### Which of the crystals of four elements has the wanted minimum direct gap?

The task is to find, among 8 crystals of four elements, a crystal whose minimum direct gap is 0.95 eV. A deviation of 0.10 eV is allowed. The calculations use r2SCAN in VASP, one crystal after another. Before these calculations, the structures had been relaxed with PBE. For every candidate we already know the mean atomic mass. The table gives it.

```
candidate    structure  mean atomic mass (u)
KLiTa2O6          Pmm2                    50
CsLiBrCl           R3m                    64
BaSrZr2O6         Amm2                    50
KNaNb2O6            R3                    34
HfTi2Ge3O9        P4mm                    42
CdPbTeSe           R3m                   132
YAlSi2O7            C2                    26
MgPb4Te2Se3        R3m                   135
```

What do earlier results tell us? For crystals of four elements, the minimum direct gap is mostly smaller when the mean atomic mass is higher. We pick candidates with this in mind.

We start with CsLiBrCl. The result is 4.80 eV.

We are too high. A crystal with a higher mean atomic mass should help. MgPb4Te2Se3 has 135 u and gives 0.98 eV.

This matches the target of 0.95 eV, so this crystal is the answer.